Which of 14 crystals that contain titanium reaches a minimum direct gap of 2.244 eV, within 0.100 eV? We answer by computing candidates in turn with PBE0 in VASP. All structures had been relaxed with PBEsol before these calculations. The following table gives the known mean atomic mass for all candidates.

```
candidate	mean atomic mass (u)
Sr2ZrTiO6 (I4/m)	41.03
TiGeO4 (F-43m)	30.75
TiO2 (P3_121)	26.62
SrTiO3 (P4mm)	36.70
HfTiPb2O6 (Amm2)	73.68
KTi2BiO6 (P4/mmm)	43.98
Ti4PdPt3Si4 (P-43m)	82.96
TiSi2O6 (C222)	22.23
TiSi2O6 (C2)	22.23
Ba2TiPbO6 (P4mm)	62.57
PbTiO3 (I4/m)	60.61
ZrTiSn2O6 (P4mm)	47.25
TiO2 (Fd-3m)	26.62
TiSiSn2O8 (Cmm2)	36.78
```

In earlier results for crystals that contain titanium, a higher mean atomic mass usually accompanies a smaller minimum direct gap. Candidates are chosen with this in mind.

The search begins with KTi2BiO6. Its minimum direct gap is 4.400 eV. The result is too high. We therefore pick a crystal with a higher mean atomic mass: HfTiPb2O6, at 73.68 u. It gives 4.101 eV. The value lies above the target, so we move to a higher mean atomic mass. Ti4PdPt3Si4 has 82.96 u and gives 2.288 eV. The target, 2.244 eV, is thus met by this crystal. In total the search took three runs.